### Search among crystals that contain bismuth for a crystal with a set density

The question addressed is which of 10 crystals that contain bismuth has a density of 5.89 g/cm³, within 0.10 g/cm³. The density is calculated one candidate at a time with PBE in the unnamed plane-wave code. Each candidate is listed below with its mean atomic mass, which was known beforehand.

| candidate | structure | mean atomic mass (u) |
|---|---|---|
| SiBi2Te5 | Pbam | 136 |
| BiO | P6mm | 112 |
| Ge3BiN | Pm-3m | 88 |
| MoBi | rock salt | 152 |
| Mg3BiSb | P4mm | 81 |
| BiS7 | P-3m1 | 54 |
| BiP | P4/mmm | 120 |
| AlBiO4 | P6/mmm | 50 |
| GeBiH3 | I4/mcm | 57 |
| Bi2Te3 | R3m | 160 |

In choosing candidates, use is made of earlier results for crystals that contain bismuth, in which a higher density was mostly found where the mean atomic mass was higher. A first calculation was made for MoBi, giving 11.00 g/cm³. That is too high, so the next candidate should have a lower mean atomic mass: BiS7, with a mean atomic mass of 54 u. It gives 3.49 g/cm³. A linear estimate from the last two results places the target near a mean atomic mass of 85 u. The closest remaining candidate is Ge3BiN, at 88 u, for which 7.56 g/cm³ was obtained. From a straight line through the last two points, the target is expected at a mean atomic mass of about 74 u. The run was made for Mg3BiSb, whose mean atomic mass of 81 u is closest, giving 4.52 g/cm³. At this stage the search is considered complete, with no crystal found. The results so far, read together with the search rule, point to a mean atomic mass between 81 u and 88 u. No untried candidate is located in that range. Of all the results, the one for Mg3BiSb came closest, at 4.52 g/cm³. The total effort amounted to four runs.